## Search among crystals of space group Pmn2_1 that contain oxygen for a target band gap

Task: find which of 8 crystals of space group Pmn2_1 that contain oxygen has a band gap of 3.7 eV, within 0.2 eV. The band gap is calculated for one candidate at a time with LDA in GPAW. Prior to these calculations, all structures had been relaxed with PBEsol. The mean atomic mass is already known for all candidates and is listed as follows.

| candidate | mean atomic mass (u) |
|---|---|
| Li3VO4 | 17.0 |
| MgZnO2 | 30.4 |
| Li3AsO4 | 20.0 |
| AlHO2 | 15.0 |
| Li2AlGaO4 | 21.8 |
| HfVO4 | 48.9 |
| GeSnO4 | 42.6 |
| MoGeO5 | 35.5 |

Earlier results for crystals of space group Pmn2_1 that contain oxygen show that those with a higher mean atomic mass mostly have a smaller band gap. This guides the choice of candidates. The first candidate is Li3VO4. Its band gap comes out as 4.0 eV. Too high. Moving to a higher mean atomic mass, Li3AsO4 (20.0 u) is calculated and yields 4.4 eV. The result for Li3AsO4 moved away from the target, against the rule of thumb. Mean atomic mass is therefore not the only factor. The search continues. Since the result is above target, Li2AlGaO4 is chosen for its higher mean atomic mass of 21.8 u. It gives 3.8 eV. Li2AlGaO4 gives 3.8 eV, which is within tolerance. The search is complete after three runs.